Finding the pressure at which BaTiO3 (P4mm) reaches a target volume per atom

The question: at which pressure does the volume per atom of BaTiO3 (P4mm) reach 12.525 Å³, within 0.030 Å³? We answer it with PET-OMAD-S calculations in UPET. The available settings are 0, 2, 4 and 8 GPa. No other values can be run.

We start at 0 GPa. The result is 12.736 Å³. We try 4 GPa next, because the value is too high and pressure lowers the volume per atom. The run gives 12.350 Å³. Draw a straight line through the last two points. It hits the target near 2.2 GPa. The next run is at 2 GPa and gives 12.529 Å³. This is within the tolerance. The search ends after three runs.